Among 10 crystals with the half-Heusler structure, one with a longitudinal speed of sound of 6.39 km/s, within 0.10 km/s, is sought. Calculations use PET-OMat-S+D3(BJ) in UPET, for one candidate at a time. We already know the mean atomic mass of every candidate. The values are listed here.

```
candidate,mean atomic mass (u)
LiGaC,30
LiAlC,15
ZrPtSi,105
LuNiSb,118
LiTlC,74
LiInC,45
TiPtGe,105
HfPtSi,134
LiZnP,34
TaRuSb,135
```

For crystals with the half-Heusler structure, a higher mean atomic mass mostly goes with a lower longitudinal speed of sound. The search uses this trend to pick candidates.

For LiTlC, the first candidate, the longitudinal speed of sound is 4.36 km/s. Since the result is too low, LiGaC comes next. Its mean atomic mass of 30 u is lower. The calculation gives 7.63 km/s. The last two results define a straight line. It meets the target at a mean atomic mass of about 47 u. LiInC, at 45 u, is nearest among those left. It yields 5.64 km/s. By a straight line through the last two results, the target needs a mean atomic mass of about 39 u. We pick LiZnP, whose mean atomic mass of 34 u is closest. It gives 6.42 km/s. This is the crystal that was sought.